## Finding the pressure that gives YScSb4 (Amm2) a chosen lattice parameter c

At which pressure does the lattice parameter c of YScSb4 (Amm2) reach 16.2439 Å, within 0.0100 Å? Calculations with PET-OMat-S in UPET 0.3.1 answer this. Only a discrete set of settings can be examined here, namely 0, 0.5, 1 and 1.5 GPa.

At 0 GPa, the starting point, the result is 16.4119 Å. The value so far is too high. Since pressure usually shortens the lattice parameters, the next setting lies on the side that corrects this, and it is 1 GPa. It gives 16.2449 Å. The result meets the target of 16.2439 Å within the tolerance, which ends the search after two runs.